A crystal with an effective electron mass of 0.40 mₑ, within 0.05 mₑ, is sought among 15 crystals of four elements. One candidate at a time is calculated with LAK in VASP. Structure relaxation had been done separately with PBE. Previous calculations give the band gap of all candidates. They are shown in the following table.

| candidate | band gap (eV) |
|---|---|
| Al3GaSb2As2 (Fmm2) | 1.1 |
| Al2GaSbN2 (P2_1) | 1.0 |
| NaLaHf2O6 (Amm2) | 4.5 |
| AlInCu2O4 (P2/m) | 1.4 |
| Al2GaInO6 (Cm) | 3.4 |
| CdPbTeSe (R3m) | 0.6 |
| Be2CdHgTe4 (P3m1) | 1.2 |
| YAlGa2N4 (P2/m) | 1.7 |
| Sn2BiSbO7 (Imma) | 2.5 |
| SrZr3Pb2O9 (P4/mmm) | 3.2 |
| LaLu2ScO6 (P3m1) | 4.1 |
| Y2Sc4GaN7 (R3m) | 0.8 |
| LuScTa2O8 (I-4) | 4.5 |
| Cd3Sn3Se5S (P3m1) | 0.7 |
| Mg2Ge2As3P (C2) | 1.6 |

For crystals of four elements, earlier results link the band gap to the effective electron mass. Those with a larger band gap mostly have a larger effective electron mass. The search makes use of this trend.

The first candidate is Y2Sc4GaN7, with an effective electron mass of 0.34 mₑ. Too low a result calls for a larger band gap. The candidate Al2GaSbN2, at 1.0 eV, gives 0.29 mₑ. Against expectation, the result for Al2GaSbN2 is further from the target. The band gap gives only a rough guide. Since the value is too low, Be2CdHgTe4 is taken next for its larger band gap of 1.2 eV. The result is 0.13 mₑ. The value for Be2CdHgTe4 went the wrong way. This shows that the band gap is not the only factor. Since the value is too low, Mg2Ge2As3P is taken next for its larger band gap of 1.6 eV. The result is 0.14 mₑ. The value lies below the target. The next choice is Sn2BiSbO7, with a larger band gap of 2.5 eV. It gives 0.41 mₑ. This value is within the tolerance. The search ends with this crystal, after five runs.